The aim is to find the biaxial strain in the (11-20) plane that brings the band gap of Li2GeTeO6 (R3) to 3.52 eV, to within 0.01 eV. Calculations use GLLB-SC in GPAW 26.7.0. Before these calculations, the crystal structures were relaxed with PBE. Only the settings -1.5, -1, -0.5 and 0 % are available for runs.

Starting at 0 %, the calculation yields 3.44 eV. Starting from an extreme setting left just one direction open once the first value proved too low. Next in line is -1 %, which yields 3.59 eV. From a straight line through the two latest results, the target should lie near -0.53 %. The closest setting, -0.5 %, gives 3.52 eV. That is close enough to the target of 3.52 eV, and the search stops here.